Screening crystals of the CdI2 type for one particular lattice parameter a

Which of 8 crystals of the CdI2 type has a lattice parameter a of 4.65 Å, within 0.08 Å? The lattice parameter a is calculated with EAM in LAMMPS 22 Jul 2025, one candidate at a time. The following table lists the known mean atomic mass of each candidate:

| candidate | mean atomic mass (u) |
|---|---|
| Pd2Pt | 136 |
| Ni2Pd | 75 |
| Ta2W | 182 |
| Ta2Mo | 153 |
| Co2Pt | 104 |
| Co2Ni | 59 |
| AuPd2 | 137 |
| Co2Pd | 75 |

In earlier results for crystals of the CdI2 type, those with a higher mean atomic mass mostly had a larger lattice parameter a. This rule shapes which candidate comes next. Starting with Co2Ni, we get 2.50 Å. The result is too low. The next pick is Ta2Mo, with a higher mean atomic mass of 153 u. It returns 4.60 Å. That makes this crystal the answer. It took two runs to find it.